**Finding the pressure that gives NbWAsP3 (Cm) the mean nearest-neighbour distance we want**

Our task is to find the pressure at which NbWAsP3 (Cm) has a mean nearest-neighbour distance of 2.46 Å, within 0.01 Å. We shall do this by running PBEsol calculations in CP2K. You cannot pick any setting you like, though. A run can be carried out at 0, 4, 8 and 16 GPa only.

A first run at 16 GPa returns 2.39 Å. At the moment the value is too low. It helps to recall that pressure usually brings the atoms closer together. Following this, we choose 8 GPa, and the result is 2.42 Å.

A linear estimate from the last two runs points to about -2.7 GPa. The nearest setting we can use is 0 GPa, and it gives 2.45 Å. This lies within the tolerance, so the search is finished after three runs.